Goal: find the biaxial strain in the (111) plane at which C (diamond) has a density of 3.529 g/cm³, within 0.010 g/cm³. We use PBE calculations in VASP 6.6.1. Values are available at -1.5, -0.75, 0, +0.75 and +1.5 %. Other settings have no entries.

At 0 %, the first run gives 3.497 g/cm³. The last value was too low. It is known that stretching a crystal usually lowers its density. The next run therefore uses −0.75 %, and the result is 3.547 g/cm³. The search ends without a match. The target, 3.529 g/cm³, falls between the results for −0.75 % and 0 %. These are neighbouring settings, but neither is close enough. −0.75 % comes closest, at 3.547 g/cm³. Linear interpolation puts the target near −0.48 %.